HfWO5 (Pmn2_1): pressure required for a given band gap

For HfWO5 (Pmn2_1), the pressure giving a band gap of 2.45 eV, to within 0.01 eV, was sought through a series of calculations with HSE06@PBE in GPAW. The geometries used here came from an earlier relaxation with r2SCAN. The runs were restricted to the following settings: 0, 4, 8 and 16 GPa.

The search began at 0 GPa, where the calculation gave 2.58 eV. At the outermost setting, the first run had returned a value above the target. The search continued on the one remaining side with 8 GPa, which gave 2.45 eV. With this value inside the tolerance, the search was complete after two runs.